Finding the pressure at which TiNiSn (half-Heusler) reaches the wanted lattice parameter a

The question here is at which pressure the lattice parameter a of TiNiSn (half-Heusler) reaches 5.8865 Å, within 0.0070 Å. I answered it with r2SCAN calculations in VASP. I should say that runs are possible at 0, 2.5, 5 and 7.5 GPa and at nothing in between.

At 0 GPa, the first calculation gave 5.9081 Å.

The value so far is too high. Since pressure usually shortens the lattice parameters, the next setting belongs on the side that corrects this, so I tried 5 GPa, which gives 5.8415 Å.

Drawing a straight line through the last two results puts the target at roughly 1.6 GPa. The closest setting I could use was 2.5 GPa, and it gave 5.8735 Å.

The search ends without a setting that meets the tolerance. The target of 5.8865 Å falls between the results for 0 GPa and 2.5 GPa, which are neighbours among the available settings, yet neither is close enough. The nearer one is 2.5 GPa, with 5.8735 Å, and a straight line between the two results reaches the target at about 1.6 GPa.